The lattice parameter a of SnS2 (Fd-3m) as a function of share of S replaced by Se

We look for the share of S replaced by Se at which the lattice parameter a of SnS2 (Fd-3m) reaches 10.373 Å, within 0.020 Å, using PBEsol in the unnamed plane-wave code. Any run has to use one of 0, 25, 62.5, 87.5 and 100 %.

Starting at 87.5 %, the calculation yields 10.771 Å.

The value is above the target. With only one point, the direction is unclear, so we try 25 % and get 10.480 Å.

From a straight line through the two latest results, the target should lie near 2 %. The closest setting, 0 %, gives 10.359 Å.

Since this falls within the tolerance, no further run is needed.